# Finding the biaxial strain in the (0001) plane that gives Pb4TeSe2S (R3m) a set in-plane stress

The biaxial strain in the (0001) plane is sought at which the in-plane stress of Pb4TeSe2S (R3m) comes to −0.23 GPa (tolerance 0.06 GPa). Method: PET-OMat-S in UPET. Runs can be made at -1, -0.5, +0.5 and +1 % only.

The first run, at +0.5 %, gives 0.29 GPa. So far the value is too high, and more stretching needs more tensile stress. This points to −1 %, giving −0.56 GPa. A straight line through the last two runs reaches the target near −0.42 %. The nearest available setting, −0.5 %, gives −0.27 GPa. This meets the target: −0.5 % gives −0.27 GPa, after three runs.